Using PBE in GPAW 26.7.0, I searched for the biaxial strain in the (001) plane at which LiAlAg2 (P4/mmm) has a volume per atom of 16.039 Å³, to within 0.020 Å³. The available runs cover 0, +0.5, +1 and +1.5 % and nothing in between.

My first calculation is at +1 %. It gives 16.248 Å³. At this point the value was too high, and it is known that stretching a crystal usually gives it more volume. Following that, I tried +0.5 %, which gave 16.143 Å³. A linear estimate gives about 0.00 %. The nearest available setting is 0 %, and there the value is 16.048 Å³. This result meets the target within the tolerance, and three runs were enough.